The volume per atom of SrHfO3 (I4/mcm) should come to 13.66 Å³, within 0.02 Å³. The question is which share of Hf replaced by Zr achieves this, and PBEsol calculations in VASP settle it. The calculations could be run only at 0, 25, 50, 75 and 100 %.

The search begins at 0 %, which gives 13.44 Å³. The first result, from an end of the range, was too low. All remaining settings lie on one side of it. The next choice is 25 %. That run returns 13.51 Å³. By a linear estimate, the target lies near 79 %. The next run uses the closest setting, 75 %. It returns 13.67 Å³. The value falls within the tolerance. With three runs, the search is complete.